### Reaching a chosen minimum direct gap in WMoS4 (single layer) by adjusting biaxial strain in its plane

Calculations with HSE06@PBE in GPAW are used to determine the biaxial strain in its plane at which the minimum direct gap of WMoS4 (single layer) comes to 2.396 eV, within a tolerance of 0.010 eV. The structures used here were not relaxed with the same method but had been relaxed beforehand with PBEsol. For this question we are restricted to runs at -1.5, 0, +1.5 and +3 %.

The first run, at +1.5 %, gives 2.232 eV. This is too low, and a single run does not tell us which way to move, so a second run is made at +3 %. It gives 2.052 eV. The linear estimate based on the two most recent runs is about +0.1 %. Since 0 % is the nearest setting available, we calculate there and find 2.394 eV. That is within the tolerance around the target of 2.396 eV, which brings the search to an end.